## Finding the share of Ca replaced by Sr that gives Ca3SbN (Pm-3m) a chosen bulk modulus

At which share of Ca replaced by Sr does the bulk modulus of Ca3SbN (Pm-3m) reach 62 GPa, within 1 GPa? We answer this with PBEsol calculations in VASP. Our calculations admit no settings other than 0, 33.3, 66.7 and 100 %.

At 100 %, the starting point, the calculation yields 50 GPa.

The search begins at one end of the available settings. The result lies below the target, which points the search inward. The run with 33.3 % follows and gives 58 GPa.

We continue in the same direction, since the last step does not go far enough, and run at 0 %. This gives 62 GPa.

The result is close enough to the target of 62 GPa, so no further run is needed.